## On the strain along [110] under uniaxial stress required for a given uniaxial stress of LaFeSi (P4/nmm)

For LaFeSi (P4/nmm), the strain along [110] under uniaxial stress is sought at which the uniaxial stress comes to -1.9 GPa, within 0.2 GPa. Each run is a calculation with r2SCAN in the unnamed code. The set of settings at which calculations were possible is limited to -1, -0.5, +0.5 and +1 %.

The search begins at +1 %, where the value obtained is 1.9 GPa. The value obtained so far is too high. Since more stretching needs more tensile stress, the next run uses -0.5 %, which gives -0.9 GPa. Drawing a straight line through the two most recent results suggests about -1.04 %. The run is therefore made at -1 %, the nearest available setting, and yields -1.9 GPa. Since this agrees with the target of -1.9 GPa to within the tolerance, the search concludes after three runs.